Calculations with PBE+D3(BJ), performed with VASP 6.6.1, are used to establish at which biaxial strain in the (11-20) plane the band gap of In2S3 (R-3c) comes to 0.67 eV within 0.01 eV. The structures used here had previously been relaxed with PBEsol. The settings open to calculation are restricted to -1.5, 0, +1.5 and +3 %.

The search is begun at 0 %, where 0.59 eV is obtained.

This falls short of the target, but one run alone does not reveal how the value responds to the setting. A second run at +3 % gives 0.39 eV.

From a straight line through the two most recent results, the target is expected at about −1.2 %. At −1.5 %, the closest setting available, 0.67 eV is obtained.

Since this falls within the tolerance, the search is complete, three runs having been made.